Pressure as a control on the Fermi velocity of MgAu (CsCl type)

The task: find the pressure at which MgAu (CsCl type) has a Fermi velocity of 13.466 ×10⁵ m/s, within 0.010 ×10⁵ m/s. We calculate with PBE in SIESTA. Here the calculation accepts only a few settings, namely 0, 4, 8 and 12 GPa.

We begin at 0 GPa, which gives 13.242 ×10⁵ m/s. Our first choice is the setting at one end of the range, and the result is too low. Only one side is left to search. We continue with 4 GPa, which gives 13.316 ×10⁵ m/s. A straight line through the last two runs reaches the target at about 12.1 GPa. The nearest available setting is 12 GPa, which gives 13.463 ×10⁵ m/s. This result meets the target within the tolerance, and the search ends.